# Choice of the biaxial strain in the (0001) plane for a prescribed mean nearest-neighbour distance of ZnBeTeSe (P3m1)

Calculations with LDA (GPAW) are used to find the biaxial strain in the (0001) plane that brings the mean nearest-neighbour distance of ZnBeTeSe (P3m1) to 2.320 Å, within 0.001 Å. Calculations are available only at the following settings: -1.5, -0.75, 0, +0.75 and +1.5 %.

The first run, at -1.5 %, gives 2.294 Å. It is known that stretching a crystal usually moves its atoms apart. As the value so far is too low, the search moves to -0.75 %, which gives 2.301 Å.

The linear estimate is +1.29 %. The nearest setting, +1.5 %, is calculated next and gives 2.321 Å. As this is within tolerance of the target value, no further runs are needed.